The task is to find the biaxial strain in the (100) plane giving CsPbBr2Cl (P4/mmm) a minimum direct gap of 2.031 eV, to within 0.020 eV. Runs are done with r2SCAN in VASP. Only the settings -1.6, -0.8, 0, +0.8 and +1.6 % are available for runs.

The first result, at 0 %, is 2.096 eV. This is too high, and one run does not show which way to go, so a second run follows at +1.6 %. It gives 2.151 eV.

A linear estimate from the last two runs puts the target near -1.89 %. We run at -1.6 %, the closest available setting, and get 1.876 eV. The target is bracketed by -1.6 % and 0 %. At -0.8 %, between them, the result is 1.990 eV. Outcome: no suitable setting. The results for the neighbours -0.8 % and 0 % enclose 2.031 eV, both outside the tolerance. -0.8 % is closest, giving 1.990 eV. The line through both results meets the target at roughly -0.49 %.